This section looks for the share of Ni replaced by Pt that gives LaNi5 (P6/mmm) a density of 16.7 g/cm³, allowing a tolerance of 0.4 g/cm³. The calculations were carried out with PBEsol in CP2K. Because the available runs cover just 0, 20, 80 and 100 %, the question can only be answered to the resolution of these settings.

At 0 %, the first calculation gives 8.6 g/cm³.

The first run used the setting at one end of the available range, and the value it gave was too low. This meant that only the settings on one side of it were left to try, so the next run used 20 %, which gave 10.7 g/cm³.

The last two runs, joined by a straight line, point to about 77 %. At 80 %, the closest setting to that, the value is 15.5 g/cm³.

A straight line through the last two runs reaches the target at about 95 %. The nearest available setting is 100 %, which gives 16.8 g/cm³.

The result is within the tolerance of the target, so the search finished after four runs.